Among 14 crystals that contain silver, one with a formation energy of -0.299 eV/atom (tolerance 0.030 eV/atom) is sought. Each candidate is calculated in turn at the PBEsol level in the unnamed code.

Values of volume per atom for each candidate, from earlier calculations, are listed below.

| candidate | structure | volume per atom (Å³) |
|---|---|---|
| TaAlCuAg | P4mm | 14.94 |
| TiAl5AgMo | P4/mmm | 15.36 |
| Ca3Ag3AsP2 | P3 | 19.61 |
| VAgS3 | R3c | 17.84 |
| Ba2Ag2AsP | P-6m2 | 25.88 |
| Li3Ag3AsN | P3m1 | 14.61 |
| LaAgSb2 | P4/nmm | 25.52 |
| Ti2Al5Ag | Amm2 | 15.64 |
| Al2GaAg3Se6 | C2 | 24.13 |
| CdAg2SiSe4 | I-42m | 24.96 |
| AgPd2Sn | P-6m2 | 19.02 |
| Na4AgBr2Cl3 | Immm | 23.09 |
| InAgAuPd | P3m1 | 20.03 |
| Cu2AgPt | P4mm | 13.56 |

Earlier results for crystals that contain silver show that those with a larger volume per atom mostly have a lower formation energy. This guides the choice of candidates.

Cu2AgPt is calculated first and gives -0.009 eV/atom. Above target. Next is Ti2Al5Ag, with a larger volume per atom (15.64 Å³). Result: -0.308 eV/atom. The crystal therefore matches the target, and no further candidates are needed.